**Screening antimony-doped crystals by substitution energy**

The question was which of 12 antimony-doped crystals has a substitution energy of 1.8 eV, within 0.2 eV. I calculated the substitution energy one candidate at a time with PBE in VASP.

I have listed the change in volume per atom for every candidate below, as known from earlier calculations.

\begin{tabular}{lrrr}
\hline
candidate & crystal structure & defect & change in volume (\%) \\
\hline
Sn4SeS7 & R3m & Sb-doped, cell of 24 atoms & 0.4 \\
Si2GeC & Cm & Sb-doped, cell of 32 atoms & 1.7 \\
TlAgSe & Pnma & Sb-doped, cell of 24 atoms & 1.4 \\
MoN & P6\_3/mmc & Sb-doped, cell of 32 atoms & 2.8 \\
LaCuSO & P4/nmm & Sb-doped, cell of 32 atoms & 2.9 \\
Zn6TeS5 & P3m1 & Sb-doped, cell of 36 atoms & 2.7 \\
Sc3GaN4 & Pm & Sb-doped, cell of 32 atoms & 9.9 \\
GeSn3O8 & Immm & Sb-doped, cell of 24 atoms & 1.5 \\
Zn5HgSe3S3 & P3m1 & Sb-doped, cell of 36 atoms & 1.8 \\
Ge3TeSeS & Cm & Sb-doped, cell of 24 atoms & 0.4 \\
MgF2 & rutile & Sb-doped, +1.5\% biaxial strain in the (001) plane, cell of 24 atoms & 5.7 \\
KNaLi2Se2 & P4mm & Sb-doped, cell of 24 atoms & 4.2 \\
\hline
\end{tabular}

The guide here was a trend from earlier results for antimony-doped crystals, in which a larger change in volume per atom mostly comes with a higher substitution energy.

I started with Sb-doped Ge3TeSeS, which gave 1.1 eV.

Since the result was too low, I moved to a crystal with a larger change in volume per atom, Sb-doped TlAgSe (1.4 %), and got 1.2 eV.

Too low, so I picked Sb-doped Zn5HgSe3S3, whose change in volume per atom of 1.8 % is larger. Its result was 1.9 eV.

This one fits, and the search ended after three runs.